### Control of entropy at 298 K in Ag (fcc) by share of Ag replaced by Pd

This study identifies, by calculation, the share of Ag replaced by Pd required for the entropy at 298 K of Ag (fcc) to equal 40.1 J/(K·mol of atoms) within 0.4 J/(K·mol of atoms). All runs use PBEsol as implemented in VASP. No settings other than 0, 25, 50, 75 and 100 % were included in the calculations.

A first run is performed at 0 % and gives 41.3 J/(K·mol of atoms). The starting setting lay at the end of the available range and produced a value that was too high. Only settings on one side are thus admissible, and 25 %, tested next, gives 39.1 J/(K·mol of atoms). No admissible setting is found: 0 % and 25 % are neighbouring settings whose results bracket 40.1 J/(K·mol of atoms), but neither lies within the tolerance. The nearest result, 39.1 J/(K·mol of atoms), is obtained with 25 %, and a straight line between the two results reaches the target at about 14 %.